For MgSn3O4 (Amm2), the share of Sn replaced by Ge is sought at which the band gap equals 2.489 eV within 0.010 eV. The search uses PBE0 as implemented in VASP 6.6.1. The crystal structures were relaxed beforehand with rVV10, a different method from the one used for the values here. It should be borne in mind that the workflow permits runs at 0, 33.3, 66.7 and 100 % alone.

Run one is made at 0 % and gives 2.468 eV.

Next is 66.7 %, which gives 2.813 eV. It was chosen because the first run, at an extreme of the range, gave a value below the target, so only one side of the range was left to search.

With the results at 0 % and 66.7 % on either side of the target, 33.3 % is chosen as a point in between, giving 2.526 eV.

No setting meets the tolerance. The target of 2.489 eV lies between the results for the neighbouring settings 0 % and 33.3 %, but neither is close enough. The nearer is 0 %, at 2.468 eV. A straight line between the two results reaches the target at about 12 %.